### Finding the thickness of a film with (110) faces that gives AlN (zinc blende) a target surface energy

I wanted to find the thickness of a film with (110) faces at which the surface energy of AlN (zinc blende) reaches 2.226 J/m², within 0.002 J/m², using PBE calculations in Quantum ESPRESSO 7.5. In this setup, runs are possible only at 4.7, 7.8, 10.9 and 14 Å.

At 14 Å, the first result was 2.219 J/m².
Because the first result was too low at the extreme setting, only one side of the range is left to search. I took 10.9 Å next and obtained 2.220 J/m².
That moved toward the target but fell short. Going further, to 4.7 Å, gave 2.303 J/m².
With the target between 4.7 Å and 10.9 Å, the next run was at 7.8 Å. The result was 2.225 J/m².
The result lies within the tolerance of the target, so no further runs are needed.

The following table gives each run I performed, in the order in which it was done.

| thickness (Å) | surface energy (J/m²) |
|---|---|
| 14 | 2.219 |
| 10.9 | 2.220 |
| 4.7 | 2.303 |
| 7.8 | 2.225 |